## Picking a crystal with a set mean nearest-neighbour distance from crystals of space group Pmmm

Calculations with LDA, run in SIESTA 5.4.2, are made one candidate at a time to find which of 13 crystals of space group Pmmm reaches a mean nearest-neighbour distance of 2.8028 Å, within 0.0300 Å. The candidates and their known values of the mean atomic mass are given below.

```
candidate	mean atomic mass (u)
HfSiGe2O8	40.0
Al3CoRu2	57.0
Ru3W	121.8
AlAgPtRh	108.2
Zn6Ni5Au	73.6
Ta3Nb5	125.9
Co3PdSi8	42.3
Co3PtSi8	49.7
Ti2NbVO8	30.6
Fe2Ni3Au3	109.8
ScNbGa2	69.3
Pb8Se7S	140.2
ScVGa2	58.8
```

For crystals of space group Pmmm, earlier results suggest that the mean atomic mass and the mean nearest-neighbour distance tend to rise together. Candidates with a higher mean atomic mass are therefore expected to have a larger mean nearest-neighbour distance.

The search begins with Co3PtSi8. Its mean nearest-neighbour distance is 2.3025 Å. The result lies below the target. The next candidate therefore has a higher mean atomic mass: AlAgPtRh, at 108.2 u, which gives 2.6847 Å. Next comes Ta3Nb5, whose mean atomic mass of 125.9 u is closest to the linear estimate of 126.3 u. Its result is 2.8086 Å. After three runs, the answer is Ta3Nb5, whose value of 2.8086 Å agrees with the target of 2.8028 Å.